## Finding the biaxial strain in the (001) plane that gives Si3GeSn2N8 (Pm) a chosen volume per atom

The question is which biaxial strain in the (001) plane brings the volume per atom of Si3GeSn2N8 (Pm) to 12.76 Å³, within 0.01 Å³. Runs with PBEsol in VASP 6.6.1 are used to find it. Only the settings -0.5, 0, +0.5 and +1 % are accessible in the calculations.

The initial setting is 0 %. It gives 12.61 Å³.

It is known that stretching a crystal usually gives it more volume. With the current value too low, this fixes the side on which the next setting lies. The run at +0.5 % gave 12.68 Å³.

A straight line through the last two runs reaches the target at about +1.07 %. The nearest available setting is +1 %, which gives 12.76 Å³.

This value is within the tolerance. The search ends after three runs.